Search for the biaxial strain in the (001) plane that sets the minimum direct gap of Li2Se (antifluorite)

Using LDA+SOC in FLEUR MaX-R8.1, runs at several settings of the biaxial strain in the (001) plane are made until the minimum direct gap of Li2Se (antifluorite) lies within 0.01 eV of 3.14 eV. All calculations start from structures relaxed with PBEsol. The available settings are limited to 0, +0.5, +1 and +1.5 %.

The first run, at 0 %, gives 3.18 eV. With the extreme setting already giving too high a value, only settings in one direction are left to test. Next is +1 %, with a result of 3.10 eV.

The last two runs, joined by a straight line, point to about +0.50 %. At +0.5 %, the nearest available setting, the result is 3.14 eV. The target value 3.14 eV is reached within the tolerance, which ends the search.